**The strain along [100] under uniaxial stress at which Ti2SnPb3O9 (P4mm) reaches a chosen minimum direct gap**

I looked for the strain along [100] under uniaxial stress at which Ti2SnPb3O9 (P4mm) has a minimum direct gap of 1.95 eV, allowing 0.01 eV either way, using PBEsol in VASP 6.6.1. The calculations can only be carried out at 0, +0.5, +1 and +1.5 %, so the answer is limited to these settings.

A first run at 0 % gave a value of 2.08 eV. With the extreme setting of the first run giving too high a result, every remaining candidate lay on a single side of it. Of these, +1 % was tried next, and the calculation returned 1.98 eV.

On a straight line through the two latest runs, the target falls at about +1.30 %. The run at +1.5 %, the closest available, gave 1.95 eV. As this is within the tolerance, no further runs were needed. The search took three runs in total.